Question: at which pressure does the lattice parameter c of H2C5S2N2 (P2_1/c) reach 15.670 Å, within 0.080 Å? We answer this with r2SCAN+D3(BJ) calculations in the unnamed plane-wave code. Only the settings 0, 2, 4 and 6 GPa are available for runs.

The search begins at 0 GPa, with a result of 17.188 Å. The search stands at a value that is too high. It is known that pressure usually shortens the lattice parameters. Following that, the next setting is 2 GPa. It gives 16.413 Å. Drawing a straight line through the last two results gives about 3.9 GPa. The next run is at 4 GPa, the nearest option. The result is 15.969 Å. A straight line through the last two runs reaches the target at about 5.3 GPa. The nearest available setting is 6 GPa, which gives 15.647 Å. This value is close enough to the target of 15.670 Å. The search took four runs.